The target is a lattice parameter c of 19.10 Å for Co3Ni3Cu2 (R-3m), with a tolerance of 0.03 Å. We vary the pressure and compute each setting with PET-OMat-S in UPET 0.3.1. We restrict the calculations to the settings 0, 5, 10 and 20 GPa, since the setup admits no others.

We start at 5 GPa and obtain 19.26 Å.

So far the value is too high. We know that pressure usually shortens the lattice parameters. The next run therefore uses 10 GPa and returns 19.11 Å. This is close enough to the target of 19.10 Å, and the protocol ends after two runs.